This brief looks for the biaxial strain in the (11-20) plane at which MgB2 (P6/mmm) has a minimum optical phonon frequency of 356.9 cm⁻¹, to within 1.0 cm⁻¹. The calculations use r2SCAN and are run with the unnamed code. For reference, the available settings are -2.4, -1.6, -0.8 and 0 %, and no others.

The search starts at 0 %, with a result of 343.6 cm⁻¹. Since the first run already used the outermost setting and fell short, only one side of the range is left to try. With -0.8 %, the value comes out at 350.1 cm⁻¹.

The last two points define a straight line that meets the target at about -1.64 %. At -1.6 %, the closest available setting, the value is 356.8 cm⁻¹. That is close enough to the target of 356.9 cm⁻¹, and the search stops here.